The minimum direct gap of crystals of space group R-3m that contain sulfur: a search for a target value

Our goal is a minimum direct gap of 2.735 eV, within 0.100 eV, and the candidates are 13 crystals of space group R-3m that contain sulfur. Each is calculated separately with PBE using Quantum ESPRESSO 7.5. It should be kept in mind that the geometries come from a prior relaxation with PBEsol. We already have the mean atomic mass for all candidates, and it is listed below.

| candidate | mean atomic mass (u) |
|---|---|
| CdPb3S4 | 107.78 |
| Pb5Te2S3 | 138.74 |
| Mg2SeS | 39.91 |
| RbLaS2 | 72.12 |
| Pb2TeS | 143.51 |
| InTlS2 | 95.83 |
| TlBiS2 | 119.37 |
| KYS2 | 48.03 |
| LuTlS2 | 110.87 |
| LiYS2 | 39.99 |
| NaBiS2 | 74.02 |
| Pb2SeS | 131.36 |
| AgBiS2 | 95.24 |

For crystals of space group R-3m that contain sulfur, earlier results suggest that the mean atomic mass and the minimum direct gap tend to move in opposite directions: a higher mean atomic mass mostly comes with a smaller minimum direct gap. This guides the choice of candidates. Taking Pb5Te2S3 first, we obtain 0.432 eV. Since the value lies below the target, we turn to a crystal with a lower mean atomic mass, namely RbLaS2 with 72.12 u, and obtain 2.814 eV. Because this result meets the target of 2.735 eV within the tolerance, this crystal is the one the search was after.